## Si2GeSn3N8 (Pm): pressure required for a target lattice parameter c

For Si2GeSn3N8 (Pm), the pressure giving a lattice parameter c of 8.3114 Å within 0.0050 Å is located with PET-MAD-S 1.6 calculations in UPET. The accessible settings are limited to 0, 2, 4 and 6 GPa.

Starting at 6 GPa, the result is 8.2538 Å. Because pressure usually shortens the lattice parameters, a value that is too low calls for 2 GPa. This gives 8.3148 Å. The result matches the target of 8.3114 Å within tolerance, and no further runs are needed. Between the runs, interpolation gives about 2.22 GPa for exactly 8.3114 Å.